# Screening crystals that contain oxygen for a chosen value of volume per atom

We search 12 crystals that contain oxygen for a volume per atom of 10.335 Å³, within 0.500 Å³, calculating one candidate at a time with PBEsol in ABINIT. The following list gives the known mean atomic mass for all candidates.

```
candidate   structure  mean atomic mass (u)
CsClO3         P2_1/m                    43
La3InO          Pm-3m                   110
HfO2         fluorite                    70
BaTi2SnO6        Amm2                    45
SiGeO4         Pmn2_1                    27
CaSnO3            R-3                    41
CaZrAl2O6      P4/mmm                    28
Ba2LaNbO6       Fm-3m                    60
MgCuO2          P-6m2                    30
SiGeO4       P2_12_12                    27
Sr2ZrHfO6        I4/m                    54
Hf2TiPb3O9       P3m1                    78
```

Earlier results for crystals that contain oxygen show that those with a higher mean atomic mass mostly have a larger volume per atom, and we use this to guide the choice of the next candidate.

1. We start with Hf2TiPb3O9 and obtain a volume per atom of 13.419 Å³.
2. That is too high, so the next candidate should have a lower mean atomic mass: Ba2LaNbO6, with 60 u, which gives 16.244 Å³.
3. With Ba2LaNbO6, the value moved away from the target instead of towards it, which shows that the mean atomic mass is not the only factor. We continue the search. Since the result is above the target, we turn to a crystal with a lower mean atomic mass, namely MgCuO2 (30 u). It gives 10.777 Å³.

The search is thus finished after three runs, since this crystal is the one we set out to find.